Films that contain lanthanum with a given density of states near the Fermi level

For 12 films that contain lanthanum, the question is which one has a density of states near the Fermi level of 0.53 states/eV per atom within 0.04 states/eV per atom. Runs use PBEsol with Quantum ESPRESSO, one crystal at a time. The table lists the mean nearest-neighbour distance of every candidate, taken from earlier calculations.

```
candidate        crystal structure                     film  mean nearest-neighbour distance (Å)
LaMnSi2(001)                  Cmcm                    4.0 Å                                2.542
LaY(11-20)                 WC type                    7.2 Å                                3.466
LaMnSi(100)                 P4/nmm                    4.0 Å                                2.511
BaSr2La(010)                     –  13 Å, La at the surface                                3.867
LaSi(001)                        –  12 Å, La at the surface                                2.756
LaAu2(10-11)                P6/mmm                   10.8 Å                                2.848
LaRh2B2C(100)               I4/mmm                    7.7 Å                                1.899
LaSn2(100)                    Cmmm                    4.5 Å                                3.087
NaSr2La3(11-20)                  –  12 Å, Na at the surface                                3.436
LaAlGe(110)                      –   8 Å, Al at the surface                                2.688
LaMg2Ni(001)                  Cmcm                   12.4 Å                                2.735
LaTe(001)                rock salt                   16.0 Å                                3.140
```

Earlier results for films that contain lanthanum show that those with a larger mean nearest-neighbour distance mostly have a higher density of states near the Fermi level. This trend guides the choice of candidates, and it applies only to films that contain lanthanum.

A first calculation for BaSr2La(010) yields 1.60 states/eV per atom. Too high: the search moves to a smaller mean nearest-neighbour distance, choosing LaAlGe(110) (2.688 Å). The result is 0.50 states/eV per atom. The value lies within the tolerance, so this crystal is the answer to the search.